The aim is to find the biaxial strain in the (0001) plane at which In3SbAsN (P3m1) has a volume per atom of 25.105 Å³, within 0.040 Å³. Method: PBEsol in the unnamed code. Calculations can be done at -0.8, 0, +0.8 and +1.6 % and at no other setting.

The search starts at 0 %, with a result of 25.383 Å³.

-0.8 % comes next, because stretching a crystal usually gives it more volume and the value so far is too high. It gives 25.107 Å³.

This meets the target of 25.105 Å³ within the tolerance, and the search ends after two runs.